Among 9 crystals of space group C222, one with a minimum direct gap of 5.8 eV to within 0.1 eV is sought. Candidates are calculated one after another, using r2SCAN in VASP.

The mean nearest-neighbour distance of each candidate is known from earlier calculations and is listed below.

| candidate | mean nearest-neighbour distance (Å) |
|---|---|
| HfSi2O6 | 1.65 |
| ScNb2GaO8 | 1.96 |
| Zr2GeO6 | 1.84 |
| ZrGe2O6 | 1.77 |
| HfSn3O8 | 2.05 |
| Hf2GeO6 | 1.82 |
| Ge2SnO6 | 1.75 |
| ZrHf2GeO8 | 1.97 |
| Al2GaN3 | 1.90 |

Earlier results show that for crystals of space group C222 the minimum direct gap is mostly smaller when the mean nearest-neighbour distance is larger. The choice of candidates follows this trend.

Starting with HfSn3O8, the calculated minimum direct gap is 3.2 eV.

The result is too low. The next candidate therefore has a smaller mean nearest-neighbour distance: Ge2SnO6, at 1.75 Å, which gives 3.2 eV.

With the value too low, the next choice is HfSi2O6, whose mean nearest-neighbour distance of 1.65 Å is smaller. The calculation gives 5.8 eV.

The value is within the tolerance of the target, so this is the crystal that was looked for, and three runs were needed.